Matching a wanted c-axis Drude plasma energy within a set of crystals of three elements

Which of 15 crystals of three elements has a c-axis Drude plasma energy of 8.55 eV, within 0.20 eV? The c-axis Drude plasma energy is calculated for one candidate at a time, with r2SCAN in VASP. The Fermi velocity of every candidate is known from earlier calculations. We list them below.

| candidate | mean Fermi velocity (×10⁵ m/s) |
|---|---|
| WGeC2 (P-4m2) | 5.64 |
| TiAl2Ag (P3m1) | 2.43 |
| Cu2AgPt (I4/mmm) | 9.34 |
| TaAl2Ru (I-4m2) | 4.78 |
| WSiC (I4mm) | 4.99 |
| TaSiC2 (P3m1) | 3.39 |
| WMoN2 (P3m1) | 3.74 |
| HfWC2 (P-6m2) | 7.37 |
| AlMoN2 (P3m1) | 2.36 |
| In2CuIr (P4/mmm) | 4.57 |
| ZrWGe2 (P-6m2) | 3.90 |
| Zn2CuAg (P4/mmm) | 12.58 |
| TaMoC2 (R3m) | 3.88 |
| AlWN2 (P3m1) | 2.40 |
| Cu2AgSn (P-6m2) | 9.89 |

We choose candidates using a trend in earlier results for crystals of three elements. In these, the c-axis Drude plasma energy is mostly higher when the Fermi velocity is higher. We start with AlMoN2, which gives 3.61 eV. The result is below the target. The next choice is Cu2AgSn, with a higher Fermi velocity of 9.89 ×10⁵ m/s. It gives 8.19 eV. Too low. A crystal with a higher Fermi velocity is next. Zn2CuAg has 12.58 ×10⁵ m/s and gives 8.68 eV. This crystal is the one we looked for. The search ends here.